This search asks which strain along [010] under uniaxial stress gives IrRu4 (Cm) a volume per atom of 13.975 Å³, to within 0.020 Å³. Each step is a MACE-MPA-0 calculation in MACE 0.3.16. Each candidate setting must come from this list: -3, -1.5, 0, +1.5 and +3 %.

The first run, at +3 %, gives 14.182 Å³. The current value is too high. It is known that stretching a crystal usually gives it more volume, so the search shifts to +1.5 % and finds 14.077 Å³.

A linear estimate places the target around 0.0 %. We take the nearest setting, 0 %, and obtain 13.970 Å³. This one is within the tolerance, and the search finishes.